Task: among 9 crystals of space group Pnnm, find one with a minimum direct gap of 3.4 eV, within 0.2 eV. The minimum direct gap is calculated one candidate at a time with PBE0 in VASP. Structures come from an earlier relaxation with PBEsol. Each candidate comes with a known mean atomic mass, as follows:

| candidate | mean atomic mass (u) |
|---|---|
| FeSe2 | 71.3 |
| FeS2 | 40.0 |
| LiAgS2 | 44.7 |
| CaI2 | 98.0 |
| CaCl2 | 37.0 |
| CaBr2 | 66.6 |
| RuSe2 | 86.3 |
| OsSe2 | 116.1 |
| OsS2 | 84.8 |

Earlier results for crystals of space group Pnnm show that a higher mean atomic mass mostly goes with a smaller minimum direct gap. This guides the choice.

First up: LiAgS2. Result: 2.2 eV. Too low. A crystal with a lower mean atomic mass comes next: CaCl2, at 37.0 u. It gives 7.8 eV. The last two points suggest, on a straight line, a mean atomic mass of about 43.1 u. With 40.0 u, FeS2 is the closest remaining choice, giving 3.4 eV. With this result, the crystal sought is identified.